There are 12 crystals that contain oxygen to choose from. We want a volume per atom of 17.517 Å³, with a tolerance of 0.300 Å³. The unnamed code computes one candidate at a time with PBE. For every candidate, the mean atomic mass is already known. It is listed below.

| candidate | structure | mean atomic mass (u) |
|---|---|---|
| InHO | Fddd | 44 |
| Sr2ZrTiO6 | I4/m | 41 |
| LuNbSi2O8 | I-4m2 | 38 |
| NbSiO4 | Cmmm | 31 |
| Sr2ScVO6 | I4/m | 37 |
| MgZn4CoO6 | P3m1 | 37 |
| LuAl3O6 | R3 | 35 |
| Hf3O | R-3c | 138 |
| Be3CuO4 | Amm2 | 19 |
| YCd4SbO4 | P4/mmm | 72 |
| HfTi3O8 | P-4m2 | 38 |
| Ba4Zr5SnO15 | Cmmm | 55 |

We limit the rule to crystals that contain oxygen. For these, earlier results show that a higher mean atomic mass mostly means a larger volume per atom. The next candidate is chosen accordingly. First candidate: Be3CuO4, with a volume per atom of 8.461 Å³. This is too low. So a crystal with a higher mean atomic mass comes next. That is Hf3O, with a mean atomic mass of 138 u. It gives 17.408 Å³. 17.408 Å³ is close enough to 17.517 Å³. So Hf3O is the answer, found after two runs.